Among 10 crystals that contain cobalt, one is sought whose mean nearest-neighbour distance equals 2.328 Å within 0.020 Å. The candidates are calculated one after the other with PET-OMat-S in UPET 0.3.1.

The candidates are listed below together with their known mean atomic mass.

```
candidate     structure  mean atomic mass (u)
CoNiRu2Si8           Cm                  45.4
Ga2CoCu          Pmn2_1                  65.5
SrCo2       cubic Laves                  68.5
Co2CuAg            P2/m                  72.3
CoNi9Pt2         P4/mmm                  81.4
Co5CuS8           F-43m                  43.9
CoCu2Ag            P2/m                  73.5
ZrCo2PbO6        P4/mmm                  51.2
Fe7Co5Ni2          P2/m                  57.4
FeCo7            P4/mmm                  58.5
```

Since earlier results for crystals that contain cobalt show that a higher mean atomic mass mostly accompanies a larger mean nearest-neighbour distance, this relation serves as a guide in choosing among the candidates. For Co2CuAg, the first candidate, the calculation gives 2.583 Å. As the value exceeds the target, the next candidate should have a lower mean atomic mass. This is Fe7Co5Ni2, at 57.4 u, which gives 2.445 Å. A straight line through the last two results puts the target at a mean atomic mass of about 44.8 u. Of the crystals left, CoNiRu2Si8 comes nearest, with 45.4 u. It gives 2.340 Å. This crystal is therefore the one sought, and the search ends.